### Protocol: the strain along [0001] under uniaxial stress needed for a target volume per atom of Si7GeC8 (P3m1)

Using the unnamed code with rVV10, I determine at which strain along [0001] under uniaxial stress the volume per atom of Si7GeC8 (P3m1) is 10.74 Å³, to within 0.01 Å³. My calculations are restricted to the settings -1, 0, +1 and +2 %, so I cannot evaluate any value in between.

At +2 %, the first calculation yields 11.01 Å³. So far the value is too high. It is known that stretching a crystal usually gives it more volume. I therefore choose +1 % as the next setting and obtain 10.91 Å³. A straight line through the last two runs reaches the target at about -0.7 %. The nearest available setting is -1 %, which gives 10.73 Å³. That meets the target of 10.74 Å³ within the tolerance, and the search ends after three runs.